Candidate search for a specified electronic permittivity among crystals that contain selenium

Among 14 crystals that contain selenium, a crystal with an electronic permittivity of 4.184, within 0.100, was sought. Candidates were calculated one after another using PBE in VASP 6.6.1.

Earlier calculations had already given band gap for every candidate. These values are listed below.

```json
[
  {"candidate": "ZnGa2Se4", "structure": "I-4", "band gap (eV)": 1.380},
  {"candidate": "Mg3Se2S", "structure": "Imm2", "band gap (eV)": 2.639},
  {"candidate": "MgZnSeS", "structure": "Pmm2", "band gap (eV)": 1.971},
  {"candidate": "KAuSeO6", "structure": "P312", "band gap (eV)": 1.464},
  {"candidate": "Li8Se3S", "structure": "Pm-3m", "band gap (eV)": 2.974},
  {"candidate": "CsAuSe", "structure": "Cmcm", "band gap (eV)": 1.675},
  {"candidate": "ZnAlGaSe4", "structure": "I-4", "band gap (eV)": 1.827},
  {"candidate": "CdHSeCl", "structure": "P6_3mc", "band gap (eV)": 1.689},
  {"candidate": "CaSeO4", "structure": "I4_1/a", "band gap (eV)": 3.252},
  {"candidate": "Zn3CdSeS3", "structure": "Cm", "band gap (eV)": 1.439},
  {"candidate": "Sc2CdSe4", "structure": "P-42m", "band gap (eV)": 1.646},
  {"candidate": "Y2Te2Se", "structure": "P-6m2", "band gap (eV)": 0.617},
  {"candidate": "NbTl3Se4", "structure": "I-43m", "band gap (eV)": 2.112},
  {"candidate": "Ba4Se3O", "structure": "Pm-3m", "band gap (eV)": 1.385}
]
```

In earlier results for crystals that contain selenium, a lower electronic permittivity was mostly found where the band gap was larger. This trend guided the search.

Y2Te2Se was calculated first and gave 7.460.

The value was too high. The search moved to a larger band gap with MgZnSeS (1.971 eV), which gave 5.357.

A straight line through the last two results gave about 2.726 eV for the band gap at the target. The candidate left closest to this was Mg3Se2S, at 2.639 eV, and it gave 4.451.

The last two results, joined by a straight line, suggested a band gap of about 2.836 eV. The next run was therefore for Li8Se3S, at 2.974 eV, and gave 4.237.

This crystal was within the tolerance of the target, and the search ended after four runs.